Here the task is to tune the pressure until the mean nearest-neighbour distance of Pd4SiGe (P-6m2) is 2.524 Å, within 0.002 Å. The runs are done with PBEsol in Quantum ESPRESSO 7.5. Keep in mind that runs exist for 0, 3, 6 and 9 GPa only.

The first run, at 0 GPa, gives 2.538 Å.

We move to 3 GPa, since the value so far is too high and pressure usually brings the atoms closer together. This run gives 2.525 Å.

This lies within the tolerance of the target, so no further runs are needed.